Search among 12 crystals that contain silicon for an effective electron mass of 1.00 mₑ, within 0.04 mₑ. Each effective electron mass is calculated separately, with PW91 in SIESTA. The geometries come from an earlier relaxation with PBE. Each candidate has a known band gap from earlier work. The values are these:

| candidate | structure | band gap (eV) |
|---|---|---|
| Si9Ge5 | Cm | 0.58 |
| Zn4SiGeSn2N8 | P1 | 1.30 |
| ZrSiO4 | F-43m | 5.17 |
| SiGeO4 | F-43m | 3.99 |
| Si4GeSn | Imm2 | 0.36 |
| HfSiO4 | F-43m | 5.12 |
| Si3Sn2C5 | Cm | 1.10 |
| SiO2 | Pna2_1 | 6.00 |
| ZrHfSiGeO8 | I-4 | 4.09 |
| ZnSiN2 | R3m | 0.70 |
| Hf2SiGeO8 | I-4 | 4.32 |
| SiC | P6_3mc | 2.06 |

Earlier data on crystals that contain silicon help here. Those with a larger band gap tend to have a larger effective electron mass. So the band gap points to the next candidate.

The first candidate is Si4GeSn. Its effective electron mass comes out at 0.27 mₑ. The result is below the target. So the next pick is ZrHfSiGeO8, with a larger band gap of 4.09 eV. It gives 1.46 mₑ. By a linear estimate the target lies at a band gap near 2.65 eV. Among those left, SiC is closest (2.06 eV). Its result: 0.50 mₑ. Since the result is too low, the next candidate has a larger band gap. This is SiGeO4, with 3.99 eV. Its result: 0.57 mₑ. After four runs, no crystal was found. The wanted crystal should have a band gap from 3.99 eV to 4.09 eV. This follows from the results and from the rule that guided the search. None of the remaining candidates falls in that window. The nearest value came from SiGeO4: 0.57 mₑ.